At which biaxial strain in the (001) plane does the volume per atom of ZrSi2GeO8 (C2/m) come to 9.779 Å³, within 0.010 Å³? Calculations with PBEsol in CP2K answer this. For this exercise, the available settings are limited to 0, +0.8, +1.6 and +2.4 %.

The first run, at 0 %, gives 9.601 Å³.

So far the result is too low, and it is known that stretching a crystal usually gives it more volume. The search therefore continues with +0.8 % and obtains 9.675 Å³.

The last two runs, joined by a straight line, point to about +1.92 %. At +1.6 %, the nearest setting available, the result is 9.747 Å³.

Since the last step did not go far enough, we continue to +2.4 % and get 9.822 Å³.

In the end, neither +1.6 % nor +2.4 % gives a result within the tolerance, although 9.779 Å³ lies between their results and the two settings are neighbours. The closer one is +1.6 %, at 9.747 Å³. A straight line through both results hits the target near +1.94 %.

Below, each run appears in the order it was made.

```
strain (%)  volume per atom (Å³)
0                          9.601
0.8                        9.675
1.6                        9.747
2.4                        9.822
```